Among 11 crystals that contain tin, one with a formation energy of -1.95 eV/atom is sought. The tolerance is 0.08 eV/atom. Candidates are calculated one after another with MACE-MPA-0 in MACE 0.3.16. The volume per atom of each candidate is known from earlier calculations. The table lists these values.

```json
[
  {"candidate": "SrSnO3", "structure": "cubic perovskite", "volume per atom (Å³)": 13.88},
  {"candidate": "CuAuSn2", "structure": "P-31m", "volume per atom (Å³)": 21.69},
  {"candidate": "Sn3SeS2", "structure": "P-3m1", "volume per atom (Å³)": 26.00},
  {"candidate": "Si2GeSnO8", "structure": "Immm", "volume per atom (Å³)": 9.56},
  {"candidate": "LiAg2Sn", "structure": "Pm-3m", "volume per atom (Å³)": 18.65},
  {"candidate": "MnAg2Sn", "structure": "Heusler", "volume per atom (Å³)": 18.76},
  {"candidate": "Mg3Sn2O5", "structure": "Immm", "volume per atom (Å³)": 13.65},
  {"candidate": "GeSnO4", "structure": "P321", "volume per atom (Å³)": 21.16},
  {"candidate": "ZnSnO3", "structure": "R32", "volume per atom (Å³)": 11.84},
  {"candidate": "MnRh2Sn", "structure": "Heusler", "volume per atom (Å³)": 15.64},
  {"candidate": "Sn5Se3S2", "structure": "C2/m", "volume per atom (Å³)": 26.68}
]
```

The choice of candidates is guided by earlier results. For crystals that contain tin, those with a larger volume per atom mostly have a higher formation energy.

A first calculation for Sn3SeS2 yields a formation energy of -0.41 eV/atom.

The value is above the target. The next candidate should have a smaller volume per atom. MnRh2Sn has 15.64 Å³, and it gives -0.47 eV/atom.

This is above the target. The next crystal is Si2GeSnO8, whose volume per atom of 9.56 Å³ is smaller. It gives -2.20 eV/atom.

By a straight line through the last two points, the target lies near a volume per atom of 10.44 Å³. Of the candidates left, ZnSnO3 is closest, with 11.84 Å³. It yields -1.66 eV/atom.

The search ends without a match. The results so far place the wanted volume per atom between 9.56 Å³ and 11.84 Å³. None of the untried candidates has a volume per atom in that range. The closest result is that of Si2GeSnO8, at -2.20 eV/atom. The search used four runs in total.